The target is a minimum optical phonon frequency of 302.1 cm⁻¹ ± 0.5 cm⁻¹ for Ti2CN (P4/mmm). The pressure is varied and each setting is evaluated with PBEsol in VASP. Calculations are available only at the following settings: 0, 2, 4, 6 and 8 GPa.

The first run, at 0 GPa, gives 296.9 cm⁻¹. With the first result, obtained at the end of the range, lying below the target, the remaining candidates all lie on one side. 4 GPa follows and yields 301.9 cm⁻¹. This agrees with the target within the tolerance. The search ends after two runs.